A search for a given effective hole mass among crystals that contain silver

We search 8 crystals that contain silver for an effective hole mass of 1.4 mₑ, within 0.1 mₑ, using PW91 calculations in GPAW, one candidate after another. Structures were not relaxed with the method used here but earlier, with PBE. Earlier calculations give the band gap of each candidate, listed in the table below.

| candidate | structure | band gap (eV) |
|---|---|---|
| CuAg3Br4 | P-43m | 0.5 |
| LiAg3Br2Cl2 | P4mm | 0.8 |
| AgHgAsS3 | Cc | 1.2 |
| Cu3AgBr4 | P-43m | 0.4 |
| RbAgSe | I4/mmm | 1.5 |
| RbAgS | I4/mmm | 1.7 |
| Ag4SeS | Amm2 | 0.7 |
| CuAgBr2 | P3m1 | 0.4 |

To pick the next candidate, we use a trend seen in earlier results for crystals that contain silver: a larger band gap mostly comes with a larger effective hole mass.

We start with LiAg3Br2Cl2. Its effective hole mass comes out as 0.6 mₑ. The result is too low, so the search moves to a larger band gap. For RbAgS, with 1.7 eV, the value is 1.4 mₑ. The search among the candidates therefore ends with this crystal, whose result lies within the tolerance.